**Finding the biaxial strain in the (001) plane that gives Ti3PtSi4 (Pm) a chosen volume per atom**

The question is at which biaxial strain in the (001) plane the volume per atom of Ti3PtSi4 (Pm) reaches 14.390 Å³, within 0.010 Å³. Calculations with PBEsol in VASP are used to answer it. Calculations are available only at -1, 0, +1 and +2 %.

The search begins at 0 %, which yields 14.473 Å³. So far the value is too high. The relevant fact is that stretching a crystal usually gives it more volume. Accordingly, −1 % is tried next. Its result is 14.391 Å³. This result is within the tolerance. No further run is needed.